# Searching crystals with the wurtzite structure for a wanted Fermi velocity

This entry follows a search through 15 crystals with the wurtzite structure for a Fermi velocity of 4.396 ×10⁵ m/s, within 0.100 ×10⁵ m/s. Each candidate is calculated in turn with PBEsol, using Quantum ESPRESSO 7.5.

The table below gives the known mean atomic mass of each candidate.

| candidate | mean atomic mass (u) |
|---|---|
| TiS | 39.96 |
| PtS | 113.57 |
| BiSb | 165.37 |
| NbN | 53.46 |
| TeSe | 103.29 |
| CrSe | 65.48 |
| VSe | 64.96 |
| RuAs | 88.00 |
| ScTe | 86.28 |
| VN | 32.47 |
| WP | 107.41 |
| GePb | 139.91 |
| CuO | 39.77 |
| MnTe | 91.27 |
| CuSe | 71.26 |

For crystals with the wurtzite structure, earlier results point to a rule: a higher mean atomic mass usually means a higher Fermi velocity. That guides the choice of candidates.

The first candidate is TiS, with a Fermi velocity of 1.756 ×10⁵ m/s. Too low. We move to a higher mean atomic mass and try PtS (113.57 u), which gives 4.358 ×10⁵ m/s. This crystal is the one we were after, and the search ends.